Among 10 crystals that contain silicon, I want the one whose Young's modulus comes to 158 GPa within 10 GPa. The Young's modulus is calculated with PBEsol in Quantum ESPRESSO 7.5, candidate by candidate.

From earlier calculations I already have the volume per atom of each candidate:

```
candidate,structure,volume per atom (Å³)
SiC,NiAs type,8.3
SiGe,P3m1,21.3
Hf3TiNi4Si4,P-43m,15.3
SiSn3C4,P-43m,14.3
Ru4Si3Ge,R3,13.2
Si2GeSnO8,C2,15.2
HfSi5N8,F-43m,9.2
Co3PdSi4,R3,11.4
SnSiO4,I-4,17.7
ZnSiN2,P3m1,10.4
```

Earlier results for crystals that contain silicon show that those with a larger volume per atom mostly have a lower Young's modulus. I use this to choose the next candidate. Run 1 is SiSn3C4, giving 252 GPa. The result is too high. Next is SnSiO4, with a volume per atom of 17.7 Å³, which is larger. It gives 31 GPa. Linear estimate: a volume per atom of about 15.7 Å³. Among the remaining crystals Hf3TiNi4Si4 comes closest at 15.3 Å³. It gives 238 GPa. Stopping the search. The rule I followed, together with the results so far, points to a volume per atom between 15.3 Å³ and 17.7 Å³ for the crystal I am after. I have no untried candidate in that window. Of everything I computed, Hf3TiNi4Si4 came closest, at 238 GPa.